Calculations with vdW-DF-cx, run in SIESTA 5.4.2, are used to locate the thickness of a film with (001) faces at which the density of states near the Fermi level of NiCu (C2/m) comes to 1.228 states/eV per atom, with a tolerance of 0.004 states/eV per atom. Geometries were taken from an earlier relaxation with PBEsol. Calculations are available at 4.2, 8.5, 12.7 and 17 Å and at no other settings.

A first calculation is made at 12.7 Å and returns 1.239 states/eV per atom. Too high as it stands, the result leaves open which direction to take, so a second calculation follows at 17 Å. It yields 1.229 states/eV per atom. The target of 1.228 states/eV per atom is thereby met within the tolerance, after two runs in all.